At which biaxial strain in the (100) plane does the volume per atom of SiGe3 (P-4m2) reach 22.895 Å³, within 0.050 Å³? This is determined by calculations with rVV10 in the unnamed plane-wave code. No settings other than -3, -2, -1 and 0 % were considered in the calculations.

The first run, at 0 %, gives 23.235 Å³. The next run used -2 %, which gave 22.521 Å³. This setting was chosen on the side indicated by physics, since stretching a crystal usually gives it more volume and the preceding value was too high.

The last two runs, joined by a straight line, place the target at about -1.0 %. At -1 %, the nearest setting available, 22.871 Å³ is obtained. The target 22.895 Å³ is thereby reached within the tolerance, and no further runs were made.